Mean nearest-neighbour distance of ScN (rock salt) as a function of pressure

The question addressed is at which pressure the mean nearest-neighbour distance of ScN (rock salt) comes to 2.243 Å, within 0.001 Å. It is answered with r2SCAN+rVV10 calculations in VASP 6.6.1. Calculations can be carried out at 0, 2, 4 and 6 GPa and at no other settings.

A value of 2.250 Å results from the initial run at 0 GPa.

The value obtained so far is too high. Since pressure usually brings the atoms closer together, 2 GPa was run next, and 2.243 Å was obtained. This lies within the tolerance of the target, and the search is stopped here.